We look for a crystal among 10 crystals of space group Cm that contain arsenic whose minimum optical phonon frequency is 49.1 cm⁻¹, to within 1.0 cm⁻¹. Each candidate is calculated in turn with PBEsol, using VASP 6.6.1. For all candidates, the mean atomic mass is known in advance. The values are as follows.

```
candidate      mean atomic mass (u)
Al4Sb3As                       68.5
Ga4SbAs2P                      72.7
Ga3AlAs4                       67.0
Al2B2SbAs3                     52.8
Al4SbAs2P                      51.3
In4SbAs2P                      95.2
Al2GaIn3As3P3                  65.5
AlGa4InAs6                     72.5
Al5As4P                        46.6
Al3SbAsP                       51.4
```

Since earlier results for crystals of space group Cm that contain arsenic show that a higher mean atomic mass mostly goes with a lower minimum optical phonon frequency, the mean atomic mass serves as a guide in this search. The search begins with In4SbAs2P. Its calculated minimum optical phonon frequency is 35.9 cm⁻¹. This is too low, so a crystal with a lower mean atomic mass is next: Ga4SbAs2P, whose mean atomic mass is 72.7 u. It gives 47.4 cm⁻¹. Following a straight line through the last two results, the target should lie near a mean atomic mass of 69.4 u. The closest remaining candidate, Al4Sb3As at 68.5 u, gives 49.0 cm⁻¹. Since this is within the tolerance of the target, no further crystals need to be examined.